Calculations with PBE in the unnamed code were used to determine at which pressure the volume per atom of BaTiO3 (R3m) comes to 12.24 Å³, within 0.06 Å³. Runs are available at 0, 3, 6 and 12 GPa and at no other settings, which means the setting in question can only be one of these.

A first calculation at 0 GPa yields 13.38 Å³. It is known that pressure lowers the volume per atom. With the current value too high, this pointed the search toward 3 GPa, and the run there gave 13.01 Å³. Drawing a straight line through the two most recent points puts the target at roughly 9.2 GPa, and the run at 12 GPa, the nearest available setting, yields 12.22 Å³. This lies within the tolerance, so the search ends here after three runs.